### Selecting among crystals that contain manganese by Debye temperature

The question to be answered is which of 14 crystals that contain manganese has a Debye temperature of 437 K, within 10 K. The Debye temperature is calculated for one candidate at a time with MACE-MPA-0 in MACE 0.3.16. The table below lists the volume per atom of the candidates, taken from earlier calculations.

```
candidate	structure	volume per atom (Å³)
MnNiF6	R-3	12.2
ScVMnCo	P4mm	13.6
Mn2SiB	Pmn2_1	10.1
MnCdTeSe	I-4m2	31.3
Mn2CoNiP2	Pmn2_1	11.3
NdMn6Si5Ge	P6mm	13.8
Mn2Ni3Pd3	P-4m2	13.5
MnNi9PtRu	P4mm	11.8
Mn2AlCu	Pmmm	13.0
Mn3Al5Ag2	P4/mmm	14.6
VMnB2	Amm2	8.6
MnFeNi6	P4/mmm	11.3
RbMnF3	cubic perovskite	16.2
CaMnPBr	P4/mmm	23.4
```

Among crystals that contain manganese, a larger volume per atom has mostly been found to go with a lower Debye temperature. The choice of candidates is guided accordingly.

For Mn2CoNiP2, taken first, the Debye temperature comes out as 524 K. Since the result exceeds the target, the next candidate should have a larger volume per atom. Mn3Al5Ag2 is chosen (14.6 Å³), and 367 K is obtained. A straight line through the last two results puts the target at a volume per atom of about 13.1 Å³. Of the remaining candidates, Mn2AlCu comes nearest (13.0 Å³), and it gives 439 K. The search is concluded here, as this crystal gives the required value.